The band gap of LiZnAs (half-Heusler) depends on the biaxial strain in the (001) plane. The setting at which it reaches 0.78 eV, within 0.01 eV, is located here by calculations with PBEsol in SIESTA 5.4.2. Only the settings -3, -2, -1 and 0 % are accessible to calculation.

Starting at 0 %, one obtains 0.66 eV. The next run uses -1 % and gives 0.70 eV. It was chosen because the first run, at a setting at one end of the range, had given a value that was too low, which left only settings on one side. On a linear estimate from the preceding two runs, the target should be met near -3.0 %. The next run is at -3 %, the nearest setting available, and gives 0.78 eV. This result agrees with the target of 0.78 eV within the tolerance, and the search ends after three runs.